Let us ask at what biaxial strain in the (001) plane the mean nearest-neighbour distance of Ge5SnN8 (Pm) equals 1.844 Å, allowing a tolerance of 0.001 Å. The answer comes from calculations with PBEsol, made in VASP. For this question the available settings are -1.2, 0, +1.2 and +2.4 %, and the answer must be drawn from among them.

The first run, at 0 %, gives 1.850 Å.

The value so far is too high. Since stretching a crystal usually moves its atoms apart, the next setting lies on the side that corrects this, and it is -1.2 %. It gives 1.844 Å. This lies within the tolerance of the target, so the search ends after two runs.